We want to find the biaxial strain in the (0001) plane at which the density of Si13Ge (R3m) reaches 2.51 g/cm³, within 0.01 g/cm³. To answer this, we run PBEsol calculations in VASP. Only the following settings can be computed: 0, +1.2, +2.4 and +3.6 %.

A first run at 0 % gives a value of 2.57 g/cm³. We know that stretching a crystal usually lowers its density. With the current value too high, this points to +2.4 % as the next setting, and the run there gives 2.47 g/cm³. If we draw a straight line through the last two results, it meets the target near +1.4 %. We therefore run at +1.2 %, the closest available setting, and obtain 2.52 g/cm³. This value is close enough to the target, so the search is finished.